The task: find, among 16 films that contain cadmium, one with an ionisation energy of 5.085 eV, to within 0.070 eV. Each candidate is calculated separately with r2SCAN in GPAW.

Each candidate's band gap has been calculated before. The values are listed below.

| candidate | crystal structure | film | band gap (eV) |
|---|---|---|---|
| Cd3TeSeS(100) | Imm2 | 8.7 Å | 1.55 |
| MgCd2S3(100) | Pmn2_1 | 4.1 Å | 2.94 |
| CdPb2S3(100) | Immm | 4.0 Å | 2.22 |
| CdSb(001) | Pbca | 8.5 Å | 1.04 |
| ZnCdTe2(11-20) | P3m1 | 8.8 Å | 2.24 |
| MgCd2Te2Se(010) | Cm | 9.0 Å | 2.25 |
| Cd5Se2S3(010) | Cm | 6.3 Å | 2.00 |
| CdF2(111) | fluorite | 15.6 Å | 3.89 |
| CdHgSeS(11-20) | R3m | 8.6 Å | 1.39 |
| CdPbTeS(11-20) | R3m | 6.3 Å | 2.17 |
| CdSiTeC(11-20) | R3m | 7.8 Å | 0.91 |
| MgCdAsCl(11-20) | P3m1 | 6.6 Å | 0.98 |
| Cd2PCl(11-20) | R3m | 10.8 Å | 1.15 |
| CdTe(10-10) | wurtzite | 15.9 Å | 1.55 |
| CdSn2As2(11-20) | R-3m | 6.1 Å | 0.23 |
| CdSnP2(110) | I-42d | 6.3 Å | 0.75 |

Among films that contain cadmium, earlier results link band gap and ionisation energy: those with a larger band gap mostly have a higher ionisation energy. This helps us pick.

1. We start with CdPbTeS(11-20). The result is 5.250 eV.
2. Since the result is too high, we choose a crystal with a smaller band gap. This is Cd5Se2S3(010), at 2.00 eV. Its result is 5.996 eV.
3. Cd5Se2S3(010) breaks the rule of thumb. Its result moved away from the target. Clearly band gap is not the only factor. We go on. Since the result is too high, we choose a crystal with a smaller band gap. This is Cd2PCl(11-20), at 1.15 eV. Its result is 5.094 eV.

This is the crystal we wanted. It took three runs.